We look for the biaxial strain in the (100) plane that brings the mean nearest-neighbour distance of Fe9NiPdPt (Amm2) to 2.386 Å (tolerance 0.006 Å), calculating with PBEsol in VASP. The available settings are -4.5, -3, -1.5 and 0 %, and no others.

At -3 %, the result is 2.425 Å. We are too high at the moment. Since stretching a crystal usually moves its atoms apart, -4.5 % is the sensible next step. It comes out at 2.389 Å. Good enough. The search is finished.